I want to find the biaxial strain in the (11-20) plane at which TiTaAl10 (R-3) has a mean nearest-neighbour distance of 2.722 Å, to within 0.001 Å. The runs use PBEsol in VASP 6.6.1. Runs are possible only at the following settings: -1.5, -1, -0.5 and 0 %.

At −0.5 % the result is 2.731 Å. So far the result is too high. It is known that stretching a crystal usually moves its atoms apart. That points to −1 % as the next setting, and it gives 2.722 Å. This meets the target of 2.722 Å within the tolerance, which ends the search.